We want to find which of 10 crystals that contain gallium has a minimum direct gap of 2.4 eV, within 0.1 eV. We calculate the minimum direct gap for one candidate at a time with rev-vdW-DF2 in CP2K. We first relax all structures with r2SCAN and then carry out the calculations on them. For every candidate, the mean atomic mass is already known. The table shows these values.

| candidate | mean atomic mass (u) |
|---|---|
| GaAlN2 (Cm) | 31 |
| Ga3Ru (P4_2/mnm) | 78 |
| Sc2GaN3 (P-3m1) | 34 |
| Ga2In2AsP3 (Pmm2) | 67 |
| AlGaSe3 (C2/m) | 67 |
| AlGa4BN6 (P3m1) | 33 |
| ScGaN2 (Pmmn) | 36 |
| Al2GaInO6 (Cm) | 33 |
| Ga7As6P (R3m) | 69 |
| Al2GaAsP2 (Imm2) | 43 |

To choose the next candidate, I rely on earlier results for crystals that contain gallium: those with a higher mean atomic mass mostly have a smaller minimum direct gap.

We start with AlGaSe3, whose minimum direct gap comes out at 0.2 eV. With the result below the target, we turn to a lower mean atomic mass. The candidate GaAlN2 has a mean atomic mass of 31 u and gives 2.9 eV. Drawing a straight line through the last two points, we find the target at a mean atomic mass of roughly 38 u. We choose ScGaN2, whose mean atomic mass of 36 u lies closest, and obtain 1.5 eV. Since the last value is too low, the next candidate is Al2GaInO6, with a lower mean atomic mass of 33 u. We obtain 2.5 eV. The search stops here, after four runs, because this crystal meets the target closely enough.